The target is a volume per atom of 30.072 Å³ for AlSb (wurtzite), with a tolerance of 0.040 Å³. The setting varied is the biaxial strain in the (11-20) plane. Each run uses WC in SIESTA 5.4.2. Calculations are available only at -1, -0.5, 0, +0.5 and +1 %.

The starting point is 0 %. There the value is 29.645 Å³. A result that is too low calls for a change of setting. The change is chosen because stretching a crystal usually gives it more volume. +0.5 % is taken next. It yields 29.843 Å³. A linear estimate from the last two runs puts the target near +1.08 %. The closest setting that can be used is +1 %. The run there gives 30.046 Å³. This is within the tolerance. The search ends here.